The question is which share of Ni replaced by Pt gives NiCuIr (P3m1) a lattice parameter c of 6.437 Å, with a tolerance of 0.010 Å. PBE calculations in VASP 6.6.1 settle it. Runs are restricted to 0, 33.3, 66.7 and 100 %, and the search is confined to these settings.

First, 66.7 %: the run gives 6.517 Å. Too high, but the direction is not yet clear from a single run. A second run at 33.3 % gives 6.431 Å. This is within the tolerance. The search is complete after two runs.